**Which pressure gives Ga3AlAs4 (P3m1) the minimum direct gap we want?**

I want the minimum direct gap of Ga3AlAs4 (P3m1) to come to 0.584 eV, within 0.020 eV, and I search for the pressure that achieves this with PBE calculations in Quantum ESPRESSO 7.5. You can choose among 0, 1, 2, 3 and 4 GPa, since these are the settings at which runs can be done.

At 2 GPa, the first result is 0.537 eV. Too low, but from one point I do not know which way to move. A second run at 0 GPa gives 0.356 eV. Since the last step went the wrong way, I go to the other side, to 3 GPa, and obtain 0.617 eV. The target of 0.584 eV falls between the results of the neighbouring settings 2 GPa and 3 GPa, and neither lies within the tolerance. So I end without a match and note 3 GPa as the closest, with 0.617 eV. Drawing a straight line between the two results, I estimate about 2.6 GPa.